Matching a target effective electron mass within a set of sheets that contain selenium

Using PBE+D3(BJ) in the unnamed code, we look for a crystal with an effective electron mass of 0.395 mₑ, within 0.020 mₑ, among 13 sheets that contain selenium. The candidates are calculated one by one.

We start from the minimum direct gap of each candidate, which earlier calculations provide. The values are collected below.

```
candidate            form  minimum direct gap (eV)
Nb2SeS3Br4   single layer                    1.389
GaIn3Se3S        2 layers                    1.203
SiSeS            2 layers                    1.206
Ga2SeS       single layer                    2.324
Hg3AsSe3SI   single layer                    1.796
WMoSe4           2 layers                    1.319
Bi3SbTe3Se3      2 layers                    0.490
W2MoSeS5     single layer                    1.794
In4TeSe2S        2 layers                    1.033
ZnCd3Se4         2 layers                    1.433
Bi3SbTe5Se       2 layers                    0.506
Mo3Se2S4     single layer                    1.706
GeSnSe3S     single layer                    0.501
```

Earlier results tell us something useful here: among sheets that contain selenium, the effective electron mass is mostly larger when the minimum direct gap is larger. The choice of candidates follows this trend.

We start with Bi3SbTe3Se3. Its effective electron mass is 0.096 mₑ. Too low. Next is SiSeS, whose minimum direct gap is larger, at 1.206 eV. Its result is 0.256 mₑ. Drawing a straight line through the last two points, we expect the target at a minimum direct gap of about 1.828 eV. We pick Hg3AsSe3SI, whose minimum direct gap of 1.796 eV is nearest, and get 0.395 mₑ. That meets the target of 0.395 mₑ within the tolerance, so this is the crystal we wanted.